The question was at which pressure the band gap of SrHfAl2O6 (R32) reached 5.20 eV, within 0.01 eV. I answered it with calculations using mBJ in VASP 6.6.1. Before these runs, the structures had already been relaxed with r2SCAN. Runs were possible at 0, 4, 8 and 16 GPa and at no other settings.

I started at 0 GPa, which gave 5.12 eV.

The result from the first run, made at an end setting, was too low. Because no setting existed past that end, the search could only continue in one direction, and 8 GPa gave 5.26 eV.

From a linear estimate based on the last two runs, the target lay at about 4.6 GPa. I used 4 GPa, the nearest setting available, and got 5.19 eV.

With that run inside the tolerance, the search was complete after three runs.